Problem: at which pressure does the lattice parameter a of W5Mo3 (P2) reach 2.7122 Å, to within 0.0020 Å? This is answered by calculations with PBE in VASP. Only 0, 4, 8, 12 and 16 GPa may be used as settings for the runs.

Run 1 at 0 GPa: 2.7476 Å. The value so far is too high. Since pressure usually shortens the lattice parameters, the next setting to try is 4 GPa, which gives 2.7354 Å. A straight line through the two latest results meets the target near 11.6 GPa, so the next run is at 12 GPa: 2.7133 Å. That is close enough to the target, so we stop here.